Finding the pressure that gives Sb (R-3m) a wanted minimum optical phonon frequency

Question: at what pressure is the minimum optical phonon frequency of Sb (R-3m) equal to 78.33 cm⁻¹, within 1.00 cm⁻¹? Method: PBEsol calculations with VASP. The choice is limited to 0, 1.5, 3 and 4.5 GPa, the only settings at which runs can be made.

The search begins at 0 GPa, which gives 88.84 cm⁻¹. The first result, taken at an end of the range, was too high. That leaves settings on one side only, so we go on with 3 GPa, which yields 75.45 cm⁻¹.

The target lies between the results at 0 GPa and 3 GPa, so we try 1.5 GPa, which lies between them. It gives 80.63 cm⁻¹. No setting hits the target. The neighbours 1.5 GPa and 3 GPa give results on either side of 78.33 cm⁻¹, but neither is within the tolerance. The closer one is 1.5 GPa, with 80.63 cm⁻¹. A straight line between the two reaches 78.33 cm⁻¹ at about 2.2 GPa.

The runs described above appear below in the same order as they were made.

```
pressure (GPa)  min. optical phonon at Γ (cm⁻¹)
0                                         88.84
3                                         75.45
1.5                                       80.63
```